## Matching a required electron affinity within films that contain sulfur

The question is which of these 13 films that contain sulfur has an electron affinity of 2.70 eV, within 0.06 eV. The electron affinity is calculated with PBE0@PBE in GPAW, one candidate at a time. These runs start from structures that had already been relaxed with PBEsol.

Earlier calculations already provide the band gap of all candidates:

```
candidate          crystal structure                    film  band gap (eV)
SrSnS3(010)                     Pnma                   5.8 Å           3.34
ZnCdSeS(11-20)                   R3m                   8.1 Å           3.47
MgS(10-10)                    P6_3mc                   6.9 Å           4.81
Mg2Zn2SeS3(11-20)               P3m1                   3.9 Å           4.72
ZnHgSeS(11-20)                   R3m                   4.1 Å           3.39
CdZnS2(11-20)                   P3m1                   3.9 Å           4.49
ZnS(110)                 zinc blende                   7.6 Å           4.42
SiS2(110)                      I-42d                   9.5 Å           4.28
KLiZnS2(100)                   I-4m2                   3.9 Å           4.42
CdS(10-10)                  wurtzite                  14.3 Å           3.00
MgZn4S5(100)                     I-4                   8.6 Å           3.55
Li2Ga2SeS3(11-20)                  –  8 Å, Se at the surface           3.77
HfSnS4(010)                       Pc                   6.3 Å           2.30
```

For films that contain sulfur, earlier results link a larger band gap to a smaller electron affinity in most cases. This is used to pick the next candidate.

Starting with HfSnS4(010), the calculated electron affinity is 4.83 eV. To bring the value down, the next candidate has a larger band gap: SiS2(110) (4.28 eV). The result is 3.58 eV. The result is above the target, so I moved to a crystal with a larger band gap, namely MgS(10-10) at 4.81 eV. It gives 2.52 eV. Linearly, the last two results point to a band gap near 4.72 eV. The next candidate is Mg2Zn2SeS3(11-20), whose band gap of 4.72 eV is nearest, and it gives 2.71 eV. After four runs, the target is met by Mg2Zn2SeS3(11-20) with 2.71 eV.